### The bulk modulus of crystals that contain titanium and a search for a chosen value

Here we search 13 crystals that contain titanium for one whose bulk modulus comes to 149.78 GPa within 5.00 GPa. Calculations with SevenNet-l3i5 in SevenNet are run for one candidate at a time. Earlier calculations already give the volume per atom of each candidate, as listed in the following table.

```
candidate          structure  volume per atom (Å³)
HfTi3TaN5                R3m                 10.28
Ti2TaMoCN3              P3m1                 10.50
TiIn3N4                Pm-3m                 12.09
HfTiCr2N4               P2/m                  9.53
HfTiSbP                P-6m2                 19.47
TiNbVSi6                  P2                 13.97
YTiO3                    R3c                 12.22
HfTiMn2O6                 R3                 11.84
TiGeO3      cubic perovskite                 11.69
TiSiO4                Pmn2_1                  9.35
Ti2Ta3NbC6                Pm                 10.94
TiTaSiC                  R3m                 13.36
Ti2TaWSi4               Pmm2                 15.23
```

A useful guide here comes from earlier results for crystals that contain titanium. In these, a larger volume per atom is mostly found together with a lower bulk modulus, and we chose candidates accordingly.

We start with Ti2Ta3NbC6. Its bulk modulus is 294.97 GPa. Since we are above the target, we look for a larger volume per atom. For HfTiSbP it is 19.47 Å³, and the result is 115.99 GPa. We need to bring the value up, so the next crystal should have a smaller volume per atom. We pick TiNbVSi6 (13.97 Å³) and get 169.27 GPa. If the result changes linearly with the volume per atom through the last two points, the target lies at about 15.98 Å³. We therefore take Ti2TaWSi4, whose volume per atom of 15.23 Å³ is the closest left, and get 151.18 GPa. So this is the crystal that was sought, and the search ends at this point.